Here is how I found the share of N replaced by As at which InN (zinc blende) has a bulk modulus of 132.2 GPa, to within 4.0 GPa. All runs were done with PET-OMAD-S in UPET. Runs are possible only at 0, 25, 50, 75 and 100 %, so that is the set of settings to choose from.

At 50 %, the first calculation came out at 81.9 GPa. Since the result was too low and one point alone gives no direction, I added a run at 0 %, which came out at 130.5 GPa. Since this lies within the tolerance, the search was complete after two runs.